Matching a set formation energy among crystals of space group P4/mmm

Using r2SCAN in the unnamed plane-wave code, candidates from 8 crystals of space group P4/mmm are calculated one after another until one has a formation energy of -3.31 eV/atom, within 0.10 eV/atom.

Earlier calculations give the following volume per atom for the candidates.

```
candidate,volume per atom (Å³)
MgTiPt2,15.46
TaRhW2,15.99
In2Ru,21.06
Ca2ZrHfO6,13.75
Ta3W,17.42
La2YAlO6,13.41
Tl2ICl,39.38
Ba2InSbO6,14.46
```

The choice is guided by earlier results for crystals of space group P4/mmm: where the volume per atom is larger, the formation energy is mostly higher as well.

First: TaRhW2, with a formation energy of 0.04 eV/atom. Too high. Next comes La2YAlO6, with a smaller volume per atom of 13.41 Å³, giving -3.37 eV/atom. This is the crystal the search was for, and no further candidate is checked.